## Searching crystals that contain indium for a target density

Using RPBE in VASP, we calculated the density for one candidate at a time in order to find which of 11 crystals that contain indium reaches 5.055 g/cm³ within 0.200 g/cm³.

For each candidate the mean atomic mass is already available, and the values are listed below.

| candidate | structure | mean atomic mass (u) |
|---|---|---|
| HfIn4SiO6 | P1 | 63 |
| InTe | rock salt | 121 |
| InBi | P4/nmm | 162 |
| In3As | Cu3Au type | 105 |
| HfIn4SiO6 | C2 | 63 |
| InHg | rock salt | 158 |
| In2Au | antifluorite | 142 |
| InSb | I-4m2 | 118 |
| InPd | CsCl type | 111 |
| InP | zinc blende | 73 |
| InAs | wurtzite | 95 |

The selection relied on a trend seen in earlier results for crystals that contain indium, in which a higher mean atomic mass usually accompanies a higher density.

1. InPd was calculated first, with a density of 9.881 g/cm³.
2. To lower the value, a candidate with a lower mean atomic mass was selected. HfIn4SiO6 (P1), with 63 u, gave 4.915 g/cm³.

This crystal thus satisfies the target of 5.055 g/cm³ and concludes the search.